Starting from 15 crystals of space group P4/mmm, candidates were calculated one by one with PET-MAD-S 1.6 in UPET to find one with a maximum zone-centre phonon frequency without LO shift of 878 cm⁻¹, within 30 cm⁻¹. The table below lists the mean nearest-neighbour distance of the candidates, taken from earlier calculations.

| candidate | mean nearest-neighbour distance (Å) |
|---|---|
| La2MgInAg4 | 3.1176 |
| Cs2GeSnI6 | 3.2466 |
| LiLa2MgAg4 | 3.1171 |
| Na2AlInCl6 | 2.6715 |
| YScN2 | 2.3552 |
| CuAgCl2 | 2.6736 |
| Ba2NaTlI6 | 3.5966 |
| CdZnS2 | 2.6394 |
| InBiN2 | 2.4485 |
| Hg2Pt | 2.8003 |
| ReWO6 | 1.8731 |
| ZrTaC2 | 2.2873 |
| Al2PtRu | 2.6122 |
| Rb2Ge2H5Br | 2.3224 |
| CsRbPb2Cl6 | 3.0546 |

Among crystals of space group P4/mmm, a larger mean nearest-neighbour distance mostly went with a lower maximum zone-centre phonon frequency without LO shift in earlier results, and the search made use of this.

The search started from Al2PtRu, which gave 338 cm⁻¹. Being too low, this pointed to a crystal with a smaller mean nearest-neighbour distance. The choice was ReWO6, with 1.8731 Å, and it gave 898 cm⁻¹. After two runs, ReWO6 gave 898 cm⁻¹, which met the target.